Search among films that contain chlorine for a specified ionisation energy

Using VASP with PBE, 12 films that contain chlorine are screened one at a time for an ionisation energy of 5.111 eV, within 0.100 eV. The crystal structures had been relaxed with PBEsol before these calculations. Known values of the band gap, from earlier calculations, are as follows.

```
candidate,crystal structure,film,band gap (eV)
Bi4PClO4(010),C2/m,3.8 Å,1.014
BaHCl(100),–,"9 Å, Ba at the surface",3.587
Hg2P3Cl(001),C2/c,3.7 Å,1.952
NaLiCl2(110),P4/mmm,10.7 Å,5.377
NaCl(001),–,"14 Å, Na at the surface",5.090
BaSrCl4(101),P4/mmm,16.3 Å,5.214
ZnCl2(100),Pna2_1,12.8 Å,3.277
Mg3H2Br2Cl2(100),–,"7 Å, Br at the surface",4.228
Li4PCl(11-20),R-3m,10.5 Å,1.280
CsCl(110),rock salt,7.3 Å,3.964
Cd2AsCl(11-20),R3m,8.8 Å,0.898
Ca2NCl(11-20),R-3m,10.9 Å,1.292
```

Earlier results for films that contain chlorine show that those with a larger band gap mostly have a higher ionisation energy. This guides the choice of candidates.

NaLiCl2(110) was calculated first and gives 6.741 eV. The value is above target. A smaller band gap should help, so ZnCl2(100) (band gap 3.277 eV) was run next and gives 7.093 eV. Contrary to the trend, ZnCl2(100) moves the result away from the target. The search proceeds with band gap as a rough guide only. With the result too high, the search moves to Cd2AsCl(11-20), whose band gap is 0.898 eV, a smaller value. It yields 5.170 eV. Cd2AsCl(11-20) meets the target with 5.170 eV, after three runs.